What we set out to find was the strain along [001] under uniaxial stress that brought the volume per atom of MnFe6Co (P4/mmm) to 10.854 Å³ within 0.005 Å³, using PBEsol calculations in VASP. Only the settings -1.5, -0.75, 0, +0.75 and +1.5 % are admissible for the calculations.

The first run, at 0 %, gave 10.833 Å³.

At this point the value was too low. We knew that stretching a crystal usually gives it more volume, so we moved to +0.75 %, which gave 10.855 Å³. This was close enough to 10.854 Å³, so no further runs were needed.